We search 11 crystals that contain aluminium for an elastic constant C33 of 147 GPa, allowing 10 GPa. The elastic constant C33 of each candidate is computed separately with PET-OMat-S in UPET. Earlier calculations give the volume per atom of each candidate:

```json
[
  {"candidate": "AlMo2N3", "structure": "R32", "volume per atom (Å³)": 9.8},
  {"candidate": "Al6CoNi3", "structure": "P3m1", "volume per atom (Å³)": 13.8},
  {"candidate": "Al2RhMo", "structure": "P4/mmm", "volume per atom (Å³)": 14.5},
  {"candidate": "AlGa2In2P5", "structure": "R3m", "volume per atom (Å³)": 23.0},
  {"candidate": "HfTi3Al2C2", "structure": "P3m1", "volume per atom (Å³)": 14.7},
  {"candidate": "Ta5AlC6", "structure": "P-3m1", "volume per atom (Å³)": 11.0},
  {"candidate": "Al2BSbAs2", "structure": "P3m1", "volume per atom (Å³)": 22.4},
  {"candidate": "Al4CoNiPt2", "structure": "P4/mmm", "volume per atom (Å³)": 13.4},
  {"candidate": "TiAl2W", "structure": "I4/mmm", "volume per atom (Å³)": 15.6},
  {"candidate": "AlIn6As2N5", "structure": "R3m", "volume per atom (Å³)": 18.4},
  {"candidate": "Sc6AlGaC2", "structure": "P4/mmm", "volume per atom (Å³)": 18.2}
]
```

Earlier results for crystals that contain aluminium show that those with a larger volume per atom mostly have a lower elastic constant C33. This guides the choice of candidates. The first result, for Al6CoNi3, is 275 GPa. Since the value is above the target, we turn to AlIn6As2N5, with a larger volume per atom of 18.4 Å³. It returns 164 GPa. This is too high, so the next candidate has a larger volume per atom: Al2BSbAs2, with 22.4 Å³. It gives 153 GPa. With 153 GPa, Al2BSbAs2 reaches the target of 147 GPa after three runs.